Search for the strain along [001] under uniaxial stress that yields a specified transverse strain in Sc2GaIn3N6 (P4mm)

Calculations with PBE, performed in VASP, are used to find the strain along [001] under uniaxial stress that brings the transverse strain of Sc2GaIn3N6 (P4mm) to -0.602 % within 0.070 %. The set of settings for which runs are possible is limited to -2.4, -1.2, +1.2 and +2.4 %.

Starting at -1.2 %, the calculation yields 0.387 %. Because a crystal that is stretched in one direction usually shrinks across it, and the current value is too high, the search was moved to +2.4 %. There, -0.642 % was obtained.

This result meets the target within the tolerance. The search was accordingly concluded, two runs having been made in all. The setting that would give exactly -0.602 % is estimated by interpolation to be about +2.26 %.